A search among sheets that contain nitrogen for a prescribed minimum direct gap

Calculations with r2SCAN in the unnamed code are used to identify which of 8 sheets that contain nitrogen has a minimum direct gap of 0.942 eV, within 0.100 eV. The candidates are treated one at a time.

Earlier calculations provide the mean nearest-neighbour distance for each candidate, as given in the following table.

| candidate | mean nearest-neighbour distance (Å) |
|---|---|
| BN | 1.44 |
| Sn2BrN | 2.37 |
| Pb2BrN | 2.45 |
| Ge2BrN | 2.15 |
| VBiBr2N2 | 2.20 |
| GaN | 1.84 |
| AlN | 1.79 |
| Sn2PNCl2 | 2.23 |

Within sheets that contain nitrogen, earlier results show a smaller minimum direct gap mostly accompanying a larger mean nearest-neighbour distance, which guides the selection. The first candidate is Ge2BrN, whose minimum direct gap comes out as 1.309 eV. Since the value is too high, a candidate with a larger mean nearest-neighbour distance follows, namely Sn2PNCl2 with 2.23 Å. The calculation gives 0.959 eV. This crystal is the one looked for, and no further candidates need to be examined.